We want to find the biaxial strain in the (001) plane at which the Fermi velocity of FeCoNiPt (Pmmm) comes to 3.43 ×10⁵ m/s, to within 0.01 ×10⁵ m/s, using rVV10 calculations in VASP. Before these calculations, the structures had already been relaxed with PBE. We can run the calculation at -0.75, 0, +0.75 and +1.5 %, but not at settings between these values.

A first run at 0 % yields 3.56 ×10⁵ m/s. This is too high. A single run says nothing about which way the value moves, so we tried -0.75 % as well and got 3.61 ×10⁵ m/s. A linear estimate from the two most recent runs gives about +1.95 %. The nearest available setting is +1.5 %, which yields 3.43 ×10⁵ m/s. That result falls inside the tolerance, and the search ends after three runs.